Calculations with PBE in CP2K were run for GaAlN2 (Pmn2_1) to find the pressure giving a density of 4.76 g/cm³, within 0.01 g/cm³. The available settings were 0, 2, 4 and 6 GPa, and no runs were made at other values.

At 0 GPa, the first calculation gave 4.61 g/cm³. The value at that point was too low. Since pressure raises the density, the next run used 4 GPa, which gave 4.71 g/cm³. Drawing a straight line through the last two results gave about 6.0 GPa for the target. The run at 6 GPa, the nearest possible setting, gave 4.76 g/cm³. With this result inside the tolerance, the search was complete after three runs.